At what share of Zn replaced by Cd does the band gap of Zn4TeSe2S (P-42m) come to 0.57 eV, within 0.01 eV? Calculations with PBEsol in VASP answer this. Results are available solely for 0, 25, 50, 75 and 100 %.

The first run, at 100 %, gives 0.43 eV. A value below the target at the outermost setting leaves settings on one side only. The next, 75 %, yields 0.54 eV. The last step went the right way but not far enough, so 50 % is next, giving 0.57 eV. This is within the tolerance of the target, and the search ends.